# A target band gap among crystals of space group C2

The question: which of 12 crystals of space group C2 has a band gap of 0.47 eV, within 0.10 eV? The band gap is calculated with PBE in Quantum ESPRESSO, for one candidate at a time. From earlier calculations we have the formation energy of all candidates. The table lists them.

| candidate | formation energy (eV/atom) |
|---|---|
| Li4NbSbO6 | −2.0221 |
| Au4Br2N3Cl | 0.8470 |
| Zn2GeO3 | −1.2398 |
| YSc2Al2GaN6 | −1.1909 |
| Zr3Hf3Ti2O16 | −3.3015 |
| Li4AlGa2InO8 | −2.0929 |
| Al7As4P3 | −0.5488 |
| Ba2Zn3PbO6 | −1.7211 |
| CdHg5S6 | −0.2119 |
| TaNbAg2O6 | −1.9367 |
| Au10SnBi | −0.0003 |
| GePb2O6 | −1.0011 |

For crystals of space group C2, earlier results link formation energy and band gap. Where the formation energy is higher, the band gap is mostly smaller. That steers the search.

We begin with Li4AlGa2InO8. It gives 2.83 eV.

A higher formation energy should bring the value down. So we try Au10SnBi, at −0.0003 eV/atom. The result is 0.00 eV.

Drawing a straight line through the last two results suggests a formation energy of about −0.3478 eV/atom. Next is CdHg5S6, which comes nearest with −0.2119 eV/atom. It returns 1.25 eV.

The search ends here without a match. The results so far and the rule behind the search suggest that the wanted crystal should have a formation energy between −0.2119 eV/atom and −0.0003 eV/atom. None of the untried candidates falls in that range. The closest result was that of Au10SnBi, at 0.00 eV.